## Strain along [001] under uniaxial stress and the minimum optical phonon frequency of KNaAl2Te4 (I422)

This section determines, by r2SCAN calculations in the unnamed plane-wave code, the strain along [001] under uniaxial stress for which the minimum optical phonon frequency of KNaAl2Te4 (I422) is 22.73 cm⁻¹, within 0.30 cm⁻¹. Calculations can be carried out only at the following settings: -1.5, 0, +1.5 and +3 %.

At 0 %, the first run yields 18.04 cm⁻¹. The result falls short of the target, but one run does not indicate the direction of change. A second run at +3 % gives 23.23 cm⁻¹. The results at 0 % and +3 % bracket the target. The intermediate setting +1.5 % gives 21.83 cm⁻¹. No setting was found. The results for +1.5 % and +3 % enclose the target of 22.73 cm⁻¹ without either lying within the tolerance. A straight line between them meets the target at about +2.5 %. Of the two, +3 % gives the nearer value, 23.23 cm⁻¹.

The table below lists each run in the sequence in which it was performed.

| strain (%) | min. optical phonon at Γ (cm⁻¹) |
|---|---|
| 0 | 18.04 |
| 3 | 23.23 |
| 1.5 | 21.83 |